Calculations with rSCAN in VASP were run one candidate at a time to find which of 12 films with (100) faces gives an ionisation energy of 5.763 eV within 0.100 eV. The geometries used were taken from prior relaxations with PBEsol. From earlier calculations, the band gap was available for every candidate:

| candidate | crystal structure | film | band gap (eV) |
|---|---|---|---|
| Al4GaAs5(100) | Imm2 | 8.0 Å | 1.430 |
| GaInP2(100) | Pmn2_1 | 8.0 Å | 1.592 |
| Al2AsP(100) | Pmn2_1 | 5.9 Å | 0.523 |
| ZrSi3O8(100) | Cmmm | 9.1 Å | 2.504 |
| Ga3Sb2As(100) | I-4m2 | 8.4 Å | 0.660 |
| GeO2(100) | rutile | 11.1 Å | 2.688 |
| SnO2(100) | P4_2/mnm | 11.9 Å | 1.931 |
| ZnGeN2(100) | Pna2_1 | 8.2 Å | 1.477 |
| ZrSe2(100) | Pca2_1 | 13.3 Å | 1.034 |
| ZnCd2Hg2S5(100) | Imm2 | 4.1 Å | 1.947 |
| Al5As2P3(100) | Imm2 | 7.9 Å | 1.607 |
| Pb5Te2Se3(100) | C2/m | 12.7 Å | 1.144 |

Previous results for films with (100) faces had shown that a larger band gap was mostly accompanied by a higher ionisation energy, and the next pick was based on this. Ga3Sb2As(100) was calculated first. Its ionisation energy came out at 4.806 eV. Too low. The next candidate, Pb5Te2Se3(100), had a larger band gap (1.144 eV) and gave 5.008 eV. Since the value fell short of the target, ZnGeN2(100) was chosen for its larger band gap of 1.477 eV. The result was 5.772 eV. This crystal fulfilled the target, 5.763 eV, and the search ended after three runs.